# Selection from crystals of three elements by band gap

Using HSE06@PBE in GPAW 26.7.0, we calculate the band gap of 11 crystals of three elements in sequence until one reaches 6.12 eV within 0.20 eV. All structures had been relaxed with PBEsol prior to these calculations.

The mean atomic mass of each candidate is already known and listed below.

```
candidate	structure	mean atomic mass (u)
Ga3AlAs4	P-43m	67
Ca3SbCl3	Pm-3m	50
NaBBr4	Cmcm	59
AlIn5P6	P-4m2	66
Li3BN2	I4_1/amd	10
LaAlO3	P6_3/mmc	43
Ge3SnO8	Immm	39
ZnHgS2	P2	83
Ca6HfO8	Fm-3m	36
Mg2TeS	P4/mmm	52
YTaO4	I-4m2	56
```

For crystals of three elements, a smaller band gap has mostly been found together with a higher mean atomic mass, and the selection relies on this.

1. For ZnHgS2, the first candidate, the band gap comes out as 1.23 eV.
2. This is too low, so a crystal with a lower mean atomic mass follows: Ca6HfO8, with 36 u. It gives 6.13 eV.

With the target of 6.12 eV met, this crystal is the one sought, found after two runs.